Strain along [111] under uniaxial stress as a handle on the density of AlNi (CsCl type)

Let's find, for AlNi (CsCl type), the strain along [111] under uniaxial stress at which the density is 6.263 g/cm³, allowing 0.008 g/cm³ either way. The calculations are done with EAM in LAMMPS 22 Jul 2025. Before guessing, remember that the setting can only be -2, -1, 0, +1 and +2 %, because those are the runs we are able to do.

Our first run is at +2 %, and it returns 6.188 g/cm³. So far the result is too low. We know that stretching a crystal usually lowers its density. That points us to 0 %, which comes out at 6.264 g/cm³.

Close enough to 6.263 g/cm³, and the search ends after two runs. An interpolation between the runs gives about +0.03 % as the setting for exactly 6.263 g/cm³.